Picking out one of the point defects in crystals that contain titanium by its maximum gap near the Fermi level

The aim is to find, among 11 point defects in crystals that contain titanium, a crystal whose maximum gap near the Fermi level is 2.87 eV to within 0.10 eV. Each candidate is calculated in turn with PBEsol using GPAW 26.7.0.

The table below lists the change in volume per atom for each candidate, taken from earlier calculations.

```
candidate    crystal structure                      defect  change in volume (%)
Ti4Pt4SiGe3               Amm2  Zr-doped, cell of 24 atoms                  1.45
HfTi3O8                   Cmmm                     6.25% N                  0.84
TiPtGe            half-Heusler  La-doped, cell of 24 atoms                  4.65
BaSrTi2O6                 Amm2                     16.7% F                  1.87
TiSiO4                   F-43m                    12.5% Ta                  1.31
Sc2Ti2O7                  C2/m                    16.7% Mg                 -0.20
ZrTiPb2O6                 I4mm                     16.7% N                  1.53
TiGeN2O                     Cm                     8.33% C                  1.79
HfTiO4                P2_12_12                     6.25% F                  1.27
TiSi2O6                   C222  Ta-doped, cell of 36 atoms                  0.72
LuScTi2O7                   C2                       25% V                 -0.68
```

Among point defects in crystals that contain titanium, earlier results indicate that a larger change in volume per atom usually goes with a smaller maximum gap near the Fermi level. That trend is used to guide the search.

1. First up is Ta-doped TiSi2O6, with a result of 3.33 eV.
2. Being too high, this calls for a candidate with a change in volume per atom that is larger. HfTiO4 with 6.25% F, at 1.27 %, gives 2.92 eV.

This is the crystal we were looking for, so the search stops here.